# The pressure at which Hf2Nb2VC5 (R3m) reaches a set density

At which pressure does the density of Hf2Nb2VC5 (R3m) come to 9.853 g/cm³, within 0.007 g/cm³? The search answers this with PBEsol calculations in VASP. Calculations are available only at 0, 1.5, 3 and 4.5 GPa.

The starting point is 3 GPa. There the value is 9.957 g/cm³. A result that is too high calls for a change of setting. The change is chosen because pressure raises the density. 1.5 GPa is taken next. It yields 9.907 g/cm³. A linear estimate from the last two runs puts the target near -0.1 GPa. The closest setting that can be used is 0 GPa. The run there gives 9.857 g/cm³. With 9.857 g/cm³, the run at 0 GPa is within the tolerance. The search ends here.